Share of Ga replaced by Al needed to reach a target lattice parameter c for GaN (wurtzite)

Goal: find the share of Ga replaced by Al at which GaN (wurtzite) has a lattice parameter c of 5.078 Å within 0.010 Å, using PBEsol calculations in VASP 6.6.1. Runs are possible only at 0, 12.5, 50, 75 and 100 %.

At 50 %, the first run gives 5.097 Å. That is too high, and one run does not show which way to go, so a second run follows at 75 %. It gives 5.045 Å. Closest to the target of 5.078 Å is 50 %, at 5.097 Å, but it still lies outside the tolerance, as does the other neighbouring setting. The two settings, 50 % and 75 %, bracket the target. A straight line between their results meets it at about 59 %.